The question here is which biaxial strain in the (001) plane gives Ga2In4As5P (C2) a volume per atom of 25.93 Å³, to within 0.03 Å³. Calculations with PBEsol, run in VASP 6.6.1, are used to answer it. The possible settings for a run are limited to -0.75, 0, +0.75 and +1.5 %, so the answer has to be found among these values.

The first run, at +1.5 %, gives 26.18 Å³. So far the result is too high. It is known that stretching a crystal usually gives it more volume. The search therefore continues with 0 %, and the calculation returns 25.83 Å³.

Assuming a straight-line dependence through the last two runs, the target would be met at about +0.43 %. At +0.75 %, the nearest available setting, the result is 26.00 Å³. Settings 0 % and +0.75 % are adjacent, and their results enclose the target of 25.93 Å³. Both miss it by more than the tolerance. The best available choice is +0.75 %, which gives 26.00 Å³. A straight line between the two points crosses the target near +0.44 %.